Finding the thickness of a film with (010) faces at which InS (Pnnm) reaches a target surface energy

The surface energy of InS (Pnnm) depends on the thickness of a film with (010) faces. Runs with PBE in SIESTA 5.4.2 are used to find where it comes to 0.759 J/m², within 0.001 J/m². Runs can only be done at 5.3, 10.7, 16 and 21.4 Å. Nothing in between is available.

We start at 21.4 Å and obtain 0.762 J/m².

With the first run at an extreme setting giving too high a value, there was only one way to go, and 16 Å was run next, giving 0.759 J/m².

That is close enough to the target of 0.759 J/m², so the search stops here after two runs.